### On the biaxial strain in the (110) plane required for a given density of BaTiO3 (cubic perovskite)

At which biaxial strain in the (110) plane does the density of BaTiO3 (cubic perovskite) come to 5.722 g/cm³, within 0.020 g/cm³? Calculations with CHGNet 0.3.0, carried out in the chgnet package, are used to answer this. Runs are possible at -3, -1.5, 0, +1.5 and +3 %, and at no intermediate or other setting.

Starting at 0 %, the calculation gives 5.889 g/cm³. The result so far is too high, and since stretching a crystal usually lowers its density, the setting +1.5 % is the appropriate next step. It gives 5.778 g/cm³.

Since the last step went the right way but fell short, the next run is at +3 %. It yields 5.670 g/cm³. No available setting meets the target of 5.722 g/cm³. The neighbouring settings +1.5 % and +3 % bracket it, yet both results fall outside the tolerance. The nearest is +3 %, at 5.670 g/cm³, and linear interpolation between the two places the target at about +2.3 %.

For reference, all runs are collected in the following table in the sequence in which they were made.

| strain (%) | density (g/cm³) |
|---|---|
| 0 | 5.889 |
| 1.5 | 5.778 |
| 3 | 5.670 |